Which of 10 manganese vacancies has a defect formation energy of 1.22 eV, within 0.10 eV, was determined by calculating the defect formation energy of the candidates one by one with PBEsol in VASP.

Values of the outward shift of the neighbours are available from earlier calculations for all candidates and are collected in the following table.

| candidate | crystal structure | defect | mean outward shift of neighbours (Å) |
|---|---|---|---|
| Mn3Ge | Cu3Au type | Mn vacancy, cell of 31 atoms | -0.02 |
| LiMnRhO4 | Imma | Mn vacancy, cell of 27 atoms | 0.24 |
| Mn2SeS | R-3m | Mn vacancy, cell of 27 atoms | 0.08 |
| TiMnO3 | R3c | Mn vacancy, cell of 39 atoms | 0.14 |
| CaMnCoP2 | I-4m2 | Mn vacancy, cell of 24 atoms | -0.07 |
| NaMnSb | P4/nmm | Mn vacancy, cell of 23 atoms | -0.13 |
| Na2Mn2SbAs | P4mm | Mn vacancy, cell of 23 atoms | -0.04 |
| MnNi2Si | Heusler | Mn vacancy, cell of 31 atoms | -0.10 |
| MnAl2Mo3 | P4mm | Mn vacancy, cell of 23 atoms | -0.02 |
| MnAl2O4 | spinel | Mn vacancy, cell of 27 atoms | 0.08 |

Among manganese vacancies, a larger outward shift of the neighbours has been found in earlier results to go mostly with a higher defect formation energy, and the selection was guided accordingly.

A value of 3.55 eV was obtained for the first candidate, the Mn vacancy in MnAl2O4. The value being above the target, the next candidate was the Mn vacancy in CaMnCoP2, which has a smaller outward shift of the neighbours (-0.07 Å). It gave 1.17 eV. This crystal is therefore the one that was sought, and the search was ended.